### Matching a set effective electron mass within a group of crystals that contain tin

The search looks among 14 crystals that contain tin for one with an effective electron mass of 0.64 mₑ, within 0.02 mₑ. Each candidate is calculated in turn with WC in SIESTA 5.4.2. The geometries come from an earlier relaxation with PBE. Earlier calculations give the minimum direct gap of each candidate. The table below lists them.

| candidate | structure | minimum direct gap (eV) |
|---|---|---|
| Ba2ZrSnO6 | P4/mmm | 2.9 |
| Ge2SnTe2S | Cm | 0.6 |
| BaTi2SnO6 | P4mm | 2.0 |
| BaCaSn2O6 | P4/mmm | 0.6 |
| Ca2TiSnO6 | Pmm2 | 3.0 |
| SiGeSnO6 | P2 | 2.6 |
| HfSi3GeSnN8 | Pm | 2.0 |
| CaSnO3 | cubic perovskite | 1.9 |
| ZrHfSn2O8 | C2/m | 1.8 |
| Si2SnC3 | Cm | 1.2 |
| Cd2SiSnN4 | Pc | 0.6 |
| Ca2ZrSnO6 | Pmm2 | 2.7 |
| Mg2SiSnN4 | I-4 | 2.4 |
| ZnSnO3 | C2/m | 1.6 |

For crystals that contain tin, earlier results link a larger minimum direct gap with a larger effective electron mass in most cases. The choice of the next candidate followed this rule. The first calculation, for Ca2ZrSnO6, gives 0.40 mₑ. The value is too low. The search moves to a larger minimum direct gap. Ca2TiSnO6, with 3.0 eV, gives 0.64 mₑ. This crystal is therefore the one sought.